Among 12 crystals of space group Pnma, the aim was a bulk modulus of 63.8 GPa to within 5.0 GPa. Each candidate was calculated in turn with MACE-MPA-0+D3(BJ) in MACE. Each candidate's formation energy, taken from earlier calculations, is given in the table.

```
candidate  formation energy (eV/atom)
Al2SnO5                         -2.61
Y3NbO7                          -3.51
LaLuSe3                         -2.01
AlHO2                           -2.53
ScTa3O9                         -3.14
Al2GeO5                         -2.72
Sb2SeS2                         -0.35
MgGeO3                          -2.30
Li3NO4                          -1.36
Sb2Te3                          -0.08
Lu3NbO7                         -3.57
Zn2BrN                          -0.49
```

For crystals of space group Pnma, a higher formation energy had mostly come with a lower bulk modulus in earlier results, so the search followed that trend.

For the first candidate, Sb2Te3, the bulk modulus came out as 24.2 GPa. Since the result was too low, we chose Li3NO4, with a lower formation energy of -1.36 eV/atom. It gave 65.9 GPa. It met the target of 63.8 GPa, so no further crystals were examined.